We sought, among 12 crystals of space group Imm2, a crystal with a shear modulus of 160.09 GPa, within 5.00 GPa. The shear modulus was calculated for one candidate at a time with PET-MAD-S 1.6 in UPET.

The table below gives the volume per atom of each candidate, taken from earlier calculations.

| candidate | volume per atom (Å³) |
|---|---|
| TaNbAsP | 16.653 |
| Hf3TaWC5 | 11.625 |
| GaIn2As3 | 26.473 |
| Ba4LiAuPt2As4 | 26.462 |
| AlGaBP3 | 17.246 |
| ZrHfW2Mo2 | 18.191 |
| HfTi2CN2 | 10.552 |
| Zn2HgSeS2 | 22.638 |
| GeSn5Pb4 | 36.556 |
| GaIn2Sb3 | 32.868 |
| Ba4Cu4SbAsP2 | 25.266 |
| GaIn2P3 | 23.775 |

Earlier results for crystals of space group Imm2 show that those with a larger volume per atom mostly have a lower shear modulus, and this trend was used to guide the choice of candidates.

For AlGaBP3, taken first, the result is 68.57 GPa. The result is under the target, so we moved to HfTi2CN2, a crystal with a smaller volume per atom (10.552 Å³). Its value is 160.66 GPa. Its value matches the target of 160.09 GPa within the tolerance, so this is the crystal being looked for.